The aim is to find, among 10 crystals that contain aluminium, a crystal whose effective electron mass is within 0.020 mₑ of 0.532 mₑ. Each candidate is calculated in turn with LDA in Quantum ESPRESSO 7.5. Before the calculations, each structure was relaxed with r2SCAN. From earlier calculations, the candidates have the following band gaps.

| candidate | structure | band gap (eV) |
|---|---|---|
| AlGa4In3N8 | Pm | 0.8 |
| Sc5Al3N8 | P3m1 | 1.3 |
| Al7Sb2As2P3 | R3m | 0.3 |
| ZnAlSbTe | R3m | 1.0 |
| ScAl2B5P8 | Cm | 0.3 |
| LaYAl2O6 | I-42m | 3.6 |
| InAlN2 | R3m | 0.8 |
| YAlO3 | Imma | 4.3 |
| ScAlO3 | cubic perovskite | 1.4 |
| LaAlO3 | cubic perovskite | 3.4 |

For crystals that contain aluminium, earlier results indicate that the effective electron mass is mostly larger where the band gap is larger. This guides the choice.

AlGa4In3N8 comes first and gives 0.116 mₑ.

This is too low, so a crystal with a larger band gap follows: LaAlO3 (3.4 eV), which gives 0.522 mₑ.

This crystal matches the target of 0.532 mₑ within tolerance and is the one sought, found after two runs.